### Screening crystals that contain bismuth by formation energy

The question is which of 11 crystals that contain bismuth has a formation energy of -2.2299 eV/atom, to within 0.1000 eV/atom. We answer it with SevenNet-l3i5 calculations in SevenNet, one candidate at a time. Each candidate's mean atomic mass, known in advance, appears in the table below.

| candidate | structure | mean atomic mass (u) |
|---|---|---|
| CaScPbBiO6 | F-43m | 59.7 |
| InBiTeO | P4/nmm | 116.8 |
| Sr4NbBiO8 | C2/m | 55.7 |
| NiBi | NiAs type | 133.8 |
| CaAlPbBiO6 | F-43m | 57.9 |
| YAl2BiO6 | I-42m | 44.8 |
| Mn2BiSb | P-6m2 | 110.2 |
| VSi2BiS2 | P4mm | 63.4 |
| LaTi2BiO6 | P4/mmm | 54.0 |
| TiAlBi2O6 | Fm-3m | 58.9 |
| LiBiO2 | R-3m | 62.0 |

For crystals that contain bismuth, earlier results link a higher mean atomic mass to a higher formation energy in most cases, which directs the search. For CaAlPbBiO6, the first candidate, we obtain a formation energy of -1.7554 eV/atom. To bring the value down, we select LaTi2BiO6, whose mean atomic mass of 54.0 u is lower, and obtain -2.6094 eV/atom. This is too low, so we turn to a crystal with a higher mean atomic mass: Sr4NbBiO8, with 55.7 u, gives -2.4356 eV/atom. Search terminated without result. From the results so far and the search rule, the sought crystal should have a mean atomic mass between 55.7 u and 57.9 u. None of the untried candidates falls in this interval. Closest value obtained: -2.4356 eV/atom, for Sr4NbBiO8.